## Tuning CoSi2 (Fm-3m) to a wanted shortest interatomic distance by varying the pressure

To find the pressure that brings the shortest interatomic distance of CoSi2 (Fm-3m) to 2.26 Å (within 0.01 Å), I ran a series of PBE calculations with the unnamed code. For this one, runs can be done at -1, 0, 1.8, 4.2, 9, 18, 30, 45 and 60 GPa and nowhere in between.

I started at 1.8 GPa, which gives 2.31 Å. At this point the result is too high. The physics helps here: pressure usually brings the atoms closer together. So 4.2 GPa is the sensible next step, and it returns 2.30 Å. A straight line through the last two runs reaches the target at about 13.8 GPa. The nearest available setting is 18 GPa, which gives 2.26 Å. That meets the target within the tolerance, and the search ends here.